**Selecting from films that contain gallium by band gap**

The question is which of 10 films that contain gallium has a band gap of 0.8 eV, within 0.1 eV. The band gap is calculated for one candidate at a time with PBEsol in the unnamed code.

The following table gives, for each candidate, the mean nearest-neighbour distance taken from earlier calculations.

\begin{tabular}{lrrr}
\hline
candidate & crystal structure & film & mean nearest-neighbour distance (Å) \\
\hline
Ga3Co2Ir(110) & P4/mmm & 4.1 Å & 2.48 \\
GaIn3As4(010) & Cm & 10.6 Å & 2.54 \\
Al2Ga3InSb6(10-10) & P31m & 19.7 Å & 2.65 \\
GaAgBrN(11-20) & R3m & 8.3 Å & 2.08 \\
Ga2InAs3(100) & Imm2 & 8.2 Å & 2.47 \\
YGaPt2(10-10) & P6\_3/mmc & 11.3 Å & 2.63 \\
Ga2InB2Sb5(11-20) & R3m & 4.1 Å & 2.38 \\
Ga5SbAs2P2(100) & Imm2 & 8.0 Å & 2.41 \\
GdGa2InO6(100) & – & 13 Å, Gd at the surface & 1.90 \\
GaInSbAs(11-20) & R3m & 4.3 Å & 2.52 \\
\hline
\end{tabular}

Earlier results show a trend for films that contain gallium: those with a larger mean nearest-neighbour distance mostly have a smaller band gap. Candidates are chosen with this in mind. The search starts with GdGa2InO6(100), for which the calculation gives 1.6 eV. As the value is too high, a candidate with a larger mean nearest-neighbour distance is selected, namely Ga2InB2Sb5(11-20), with 2.38 Å. Its result is 1.0 eV. Joining the last two results by a straight line places the target near a mean nearest-neighbour distance of 2.54 Å. Among the candidates left, GaIn3As4(010) (2.54 Å) is the closest, and its calculation yields 0.7 eV. The result matches the target of 0.8 eV within the tolerance, so this crystal is the one sought, found after three runs.